The question is what pressure brings the density of Zn3Cd2SeS4 (R3m) to 4.648 g/cm³, give or take 0.005 g/cm³. It is settled by PET-MAD-S 1.6 calculations in UPET. Calculations are limited to 0, 0.5, 1 and 1.5 GPa.

A first run is made at 1.5 GPa. It gives 4.752 g/cm³. The value so far is too high. Since pressure raises the density, the next setting is 1 GPa, on the side this points to. It gives 4.718 g/cm³.

A straight line through the two latest points meets the target at roughly -0.03 GPa. Next is 0 GPa, the nearest available, giving 4.647 g/cm³. That meets the target of 4.648 g/cm³ within the tolerance, so no further runs are needed.